**Searching crystals of space group I-42d for a given effective electron mass**

The question: which of 11 crystals of space group I-42d has an effective electron mass of 0.32 mₑ, within 0.01 mₑ? We calculate the effective electron mass with LDA in CP2K, one candidate at a time. We start from known values. Earlier calculations give the following minimum direct gaps:

```json
[
  {"candidate": "CdSiAs2", "minimum direct gap (eV)": 0.65},
  {"candidate": "CaSiAs2", "minimum direct gap (eV)": 1.24},
  {"candidate": "AgGaS2", "minimum direct gap (eV)": 0.81},
  {"candidate": "ScInN2", "minimum direct gap (eV)": 2.44},
  {"candidate": "InBN2", "minimum direct gap (eV)": 2.05},
  {"candidate": "ZnSiAs2", "minimum direct gap (eV)": 1.09},
  {"candidate": "AlAgSe2", "minimum direct gap (eV)": 1.05},
  {"candidate": "MgGeN2", "minimum direct gap (eV)": 2.99},
  {"candidate": "Zn2TeSe", "minimum direct gap (eV)": 1.20},
  {"candidate": "Si2GeC", "minimum direct gap (eV)": 0.48},
  {"candidate": "Al2GeSe", "minimum direct gap (eV)": 1.31}
]
```

Among crystals of space group I-42d, a larger minimum direct gap mostly goes with a larger effective electron mass, according to earlier results. That helps us pick the next candidate.

1. The first candidate is ScInN2, and its effective electron mass comes out as 0.49 mₑ.
2. Too high, so we move to a smaller minimum direct gap and try Al2GeSe (1.31 eV), which gives 0.32 mₑ.

This crystal meets the target, and we stop after two runs.